**Candidates for a given formation energy among crystals of three elements**

The question addressed is which of 9 crystals of three elements has a formation energy of −0.384 eV/atom, within 0.040 eV/atom. The formation energy is calculated one candidate at a time with PBE in Quantum ESPRESSO 7.5. Earlier calculations provide the mean nearest-neighbour distance of every candidate, as shown below.

| candidate | structure | mean nearest-neighbour distance (Å) |
|---|---|---|
| In8NiAu | C222 | 2.7392 |
| Hf2GeO6 | C222 | 1.8443 |
| TaVN2 | Pmm2 | 2.1453 |
| HfNiPb | half-Heusler | 2.6933 |
| AuSbSe2 | P3m1 | 2.6004 |
| Ga3Ni9C | P4/mmm | 2.2463 |
| Hf3Si3N8 | R3 | 1.8104 |
| Hf2TeN | Pmm2 | 2.5163 |
| Ga2SbAs | R3m | 2.5400 |

Earlier results for crystals of three elements show that those with a larger mean nearest-neighbour distance mostly have a higher formation energy. This trend is used to guide the choice of candidates.

1. A first calculation was made for In8NiAu, giving −0.076 eV/atom.
2. That is too high, so the next candidate should have a smaller mean nearest-neighbour distance: Ga2SbAs, with a mean nearest-neighbour distance of 2.5400 Å. It gives −0.224 eV/atom.
3. A straight line through the last two results puts the target at a mean nearest-neighbour distance of about 2.3246 Å. Of the remaining candidates, Ga3Ni9C comes nearest (2.2463 Å), and it gave −0.226 eV/atom.
4. Since the result was too high, TaVN2 was chosen next for its smaller mean nearest-neighbour distance of 2.1453 Å. A value of −1.128 eV/atom was obtained.

The search has been concluded without a match. On the basis of the results obtained so far and the rule used to guide the search, the wanted crystal is expected to have a mean nearest-neighbour distance between 2.1453 Å and 2.2463 Å, but none of the untried candidates falls in that range. The closest result, −0.226 eV/atom, was obtained for Ga3Ni9C.